Among 16 crystals that contain magnesium, one with a band gap of 0.49 eV, within 0.10 eV, is sought. Candidates are calculated one at a time with rev-vdW-DF2 in VASP 6.6.1. For each candidate the formation energy is known from earlier calculations and appears in the following table.

| candidate | structure | formation energy (eV/atom) |
|---|---|---|
| Mg2In2Te2S3 | P-3m1 | -0.8618 |
| Mg2Zn2Te2SeS | P4mm | -0.6983 |
| MgSn3O4 | Cm | -1.5907 |
| MgGeCS | Pmm2 | -0.1278 |
| Y4MgZnS8 | F-43m | -1.9512 |
| Mg2Mn2Te2SeS | P4mm | -0.5967 |
| MgGeO3 | P4mm | -2.0509 |
| MgCdS2 | P-6m2 | -0.8656 |
| MgGeF4 | Pmn2_1 | -2.7905 |
| MgSn3O4 | Pmm2 | -1.6901 |
| MgSnO3 | R3m | -1.9612 |
| LiMg2P2 | I4/mmm | -0.4061 |
| MgIn2S4 | P6_3mc | -0.8579 |
| MgGeO3 | Pnma | -2.2606 |
| MgSnF4 | Pmn2_1 | -2.8902 |
| MgNiSn2H6 | Amm2 | 0.1872 |

For crystals that contain magnesium, earlier results show that a higher formation energy mostly goes with a smaller band gap, and this guides the choice. The first candidate is MgSn3O4 (Pmm2), with a band gap of 0.63 eV. Too high. Moving to a higher formation energy, the next candidate is MgSn3O4 (Cm) (-1.5907 eV/atom), which gives 1.26 eV. For MgSn3O4 (Cm), the result departs from the target despite the rule of thumb. The formation energy is evidently not the only factor, and the search proceeds. Since the result is too high, Mg2In2Te2S3 is taken next, with its higher formation energy of -0.8618 eV/atom. It gives 0.97 eV. Since the result lies above the target, the next candidate should have a higher formation energy. The choice is LiMg2P2 (-0.4061 eV/atom), giving 0.00 eV. The last two results, joined by a straight line, point to a formation energy of about -0.6363 eV/atom. Of the remaining crystals, Mg2Mn2Te2SeS, with -0.5967 eV/atom, is closest and gives 0.00 eV. This result is too low, so a crystal with a lower formation energy is taken next: MgIn2S4, with a formation energy of -0.8579 eV/atom. It gives 0.49 eV. This is the crystal in question, and no further candidates need be examined.